# Zn4TeS3 (Cm): pressure required for a target lattice parameter a

For Zn4TeS3 (Cm), the aim is a lattice parameter a of 14.2585 Å, within 0.0200 Å, by adjusting the pressure. Each run is calculated with MACE-MPA-0 in MACE. Runs could be performed at 0, 2, 4, 6 and 8 GPa and at no other settings.

Starting at 0 GPa, the result is 14.7476 Å. The result is too high, and because pressure usually shortens the lattice parameters, the search moves to 4 GPa, where the value is 14.4704 Å. Since the last step fell short in the right direction, the next run goes on to 6 GPa and gives 14.3589 Å. A straight line through the last two runs reaches the target at about 7.8 GPa. The nearest available setting, 8 GPa, gives 14.2570 Å. The result meets the target of 14.2585 Å within the tolerance, so the search stops here.